The question was at which biaxial strain in the (001) plane the density of PdIrSi2 (Pmn2_1) would be 9.998 g/cm³, with a tolerance of 0.030 g/cm³. It was answered by runs with r2SCAN in VASP 6.6.1. Only the settings -3, -1.5, 0, +1.5 and +3 % were open to calculation.

At -3 %, the starting point, the result was 10.511 g/cm³. The result up to this point was too high. Because stretching a crystal usually lowers its density, the setting was changed to -1.5 %. This gave 10.331 g/cm³. The straight line through the two most recent results crossed the target near +1.3 %. At +1.5 %, the nearest available setting, the result was 9.982 g/cm³. The result lay within the tolerance around the target of 9.998 g/cm³, so no further run was made.